At which biaxial strain in the plane normal to [111] does the volume per atom of BaTiO3 (cubic perovskite) reach 12.69 Å³, within 0.02 Å³? Calculations with PBEsol in the unnamed plane-wave code answer this. The accessible settings are limited to 0, +0.5, +1, +1.5, +2 and +2.5 %.

First run: 0 %, with 12.51 Å³. Because stretching a crystal usually gives it more volume, a value that is too low calls for a move to +1.5 %. That setting gives 12.79 Å³. A linear estimate from the last two runs puts the target near +0.96 %. The closest setting available is +1 %, which gives 12.70 Å³. The target 12.69 Å³ is met within the tolerance, which ends the search after three runs.